**How a crystal with a target maximum atomic spin moment is picked out from crystals of three elements**

Here it is shown how one of 13 crystals of three elements can be found with a maximum atomic spin moment within 0.2 μB of 3.9 μB. Each calculation is made with PBE+U in VASP and covers a single candidate.

From earlier calculations, the volume per atom is already available for every candidate. These values are shown below.

```
candidate  structure  volume per atom (Å³)
NaCo3F7         C2/c                 12.68
FeHg2F6        P-3m1                 16.63
CsEuI3      P6_3/mmc                 53.07
EuMn4P12        Im-3                 14.86
Na3Fe2O4        Cmcm                 14.44
CsMn4O8         I4/m                 11.96
TiNi2O5         C2/c                 10.33
GdNi2Ge     P6_3/mmc                 15.79
SrMn2O4         Pnma                 11.90
Mn3Co9O16      P-4m2                  9.96
Eu2FeSb2      P6_3mc                 29.57
CaEu2Zn8        Immm                 22.16
Gd2Rh5B4        Fmmm                 13.84
```

Among crystals of three elements, a larger volume per atom has mostly been found together with a larger maximum atomic spin moment in earlier results. The search is guided by this rule.

The calculation is first made for CsMn4O8, giving 3.5 μB. A larger volume per atom should bring the value up, so Na3Fe2O4 is chosen, with 14.44 Å³. Its result is 3.7 μB. The target, 3.9 μB, is met within the tolerance, so the search ends with this crystal after two runs.